**Screening films that contain molybdenum for a specified density of states near the Fermi level**

Which of 11 films that contain molybdenum has a density of states near the Fermi level of 0.32 states/eV per atom, within 0.03 states/eV per atom? The density of states near the Fermi level is calculated with LDA in the unnamed code, one candidate at a time. Earlier calculations provide the mean nearest-neighbour distance listed below for each candidate.

| candidate | crystal structure | film | mean nearest-neighbour distance (Å) |
|---|---|---|---|
| Co2MoB4(001) | Immm | 18.5 Å | 1.907 |
| Al6CuIrMo(100) | I4mm | 6.0 Å | 2.472 |
| WMo2C3(11-20) | P-6m2 | 4.3 Å | 2.055 |
| MoSiC2(11-20) | P6_3mc | 4.6 Å | 1.848 |
| VMoN2(11-20) | P6_3/mmc | 6.9 Å | 1.989 |
| TiMo3C2N2(11-20) | P-3m1 | 5.7 Å | 2.016 |
| CoRe2Mo(10-10) | – | 9 Å, Mo at the surface | 2.576 |
| WMo2(10-10) | CdI2 type | 15.3 Å | 2.610 |
| MoN(11-20) | P6_3/mmc | 7.0 Å | 2.074 |
| WMoN2(11-20) | P3m1 | 4.3 Å | 1.937 |
| Ta5W7Mo2(100) | – | 11 Å, Mo at the surface | 2.659 |

The choice is guided by earlier results for films that contain molybdenum: a larger mean nearest-neighbour distance usually comes with a higher density of states near the Fermi level.

Starting with TiMo3C2N2(11-20) gives a density of states near the Fermi level of 0.56 states/eV per atom. Too high. Next is a crystal with a smaller mean nearest-neighbour distance: MoSiC2(11-20), at 1.848 Å. It gives 0.32 states/eV per atom. This is within the tolerance, and the search stops at this crystal after two runs.